The task was to identify which of 12 crystals that contain cobalt has a shear modulus of 62.6 GPa within 2.0 GPa. The shear modulus was computed successively for individual candidates with LDA in CP2K. The following table gives the formation energy of the candidates, taken from earlier calculations.

```
candidate      structure  formation energy (eV/atom)
CoSi               P2_13                       −0.65
ZrTiCo2As2         P-4m2                       −0.93
GaCo           CsCl type                       −0.31
TiCoBi      half-Heusler                       −0.33
ZrCoAs      half-Heusler                       −0.97
Al3CoCu             P3m1                       −0.44
CoGe2           fluorite                       −0.14
CdCoSb2S2             Pm                       −0.28
CoBi           NiAs type                        0.28
ZrTiCo2Bi2         P-4m2                       −0.39
MnCoS       half-Heusler                       −0.20
CoSi2           fluorite                       −0.51
```

Earlier results establish a tendency within crystals that contain cobalt: those with a higher formation energy mostly have a lower shear modulus. The candidates were chosen with this in mind.

For ZrCoAs, the first candidate, the calculation yields 93.3 GPa. With the value above the target, the search moved to CoSi, a crystal with a higher formation energy (−0.65 eV/atom), which gives 129.0 GPa. The outcome for CoSi does not follow the rule of thumb, suggesting that the formation energy accounts for only part of the variation. Since the result is too high, CoBi, whose formation energy is higher at 0.28 eV/atom, was calculated next, giving 63.0 GPa. The result lies within the tolerance, and this crystal is therefore the one sought.